**Controlling the strain normal to the plane of GaIn3AsP3 (Pmm2) with the biaxial strain in the (001) plane**

Runs with PET-OMat-S+D3(BJ) in UPET were used to locate the biaxial strain in the (001) plane at which the strain normal to the plane of GaIn3AsP3 (Pmm2) equals -1.425 % to within 0.300 %. Only -2.4, -1.2, +1.2 and +2.4 % are available as settings for the runs.

At +2.4 %, the first calculation gives -2.662 %. So far the value is too low. The next setting follows from the fact that a crystal that is stretched in a plane usually gets thinner across it, which points to -1.2 %. Its result is 1.295 %. A linear estimate from the last two points puts the target near +1.3 %. The closest setting that can be run is +1.2 %, and it gives -1.338 %. That is within the tolerance, so the search stops here.